### Finding the biaxial strain in its plane that gives AuBr (single layer) a chosen band gap

At which biaxial strain in its plane does the band gap of AuBr (single layer) reach 3.919 eV, within 0.008 eV? Calculations with PBE0@PBE in GPAW 26.7.0 answer this. The calculations start from structures that had been relaxed beforehand with PBE. For this question the available settings are -1, 0, +1 and +2 %. No other values can be computed.

At 0 %, the first run yields 3.815 eV.

The value is below the target, and a single run does not show which way to go. A second run at +2 % gives 3.923 eV.

The target, 3.919 eV, is reached within the tolerance, so the search ends.

Between the runs, the value would equal 3.919 eV at roughly +1.93 %.